Using r2SCAN in VASP 6.6.1, we calculate the electron affinity of 12 films that contain lead one at a time until we find one at 3.24 eV, within 0.04 eV. Before these calculations, the structures had already been relaxed with PBEsol.

Earlier calculations already give the band gap for every candidate. These values are collected here.

```
candidate        crystal structure    film  band gap (eV)
Pb2TeSe(11-20)                R-3m   8.9 Å           1.20
SnPbSeS(11-20)                 R3m   6.3 Å           0.40
PbSe(110)                rock salt  10.8 Å           0.21
Pb4Te2SeS(010)                C2/m  11.0 Å           0.41
CdPbSeS(11-20)                 R3m   8.0 Å           1.89
PbTe(110)                rock salt  11.4 Å           0.46
CdPb3Te4(100)                 C2/m   7.3 Å           0.56
CsPbI3(010)                   Pnma   7.1 Å           2.84
SnPbTeS(11-20)                 R3m   8.6 Å           1.05
Pb5Se2S3(11-20)               R-3m   8.5 Å           1.47
CdPbSe2(100)                Pmn2_1   8.1 Å           1.53
Pb3Te2S(100)                I4/mmm   4.5 Å           1.36
```

Earlier results for films that contain lead show that those with a larger band gap mostly have a smaller electron affinity. We use this to guide the choice of candidates.

The first candidate is PbSe(110), and its electron affinity comes out as 4.26 eV. That is too high, so the next candidate should have a larger band gap. We chose CdPbSeS(11-20), whose band gap is 1.89 eV, and it gives 3.26 eV. This time the result is within the tolerance: CdPbSeS(11-20) has 3.26 eV, found after two runs.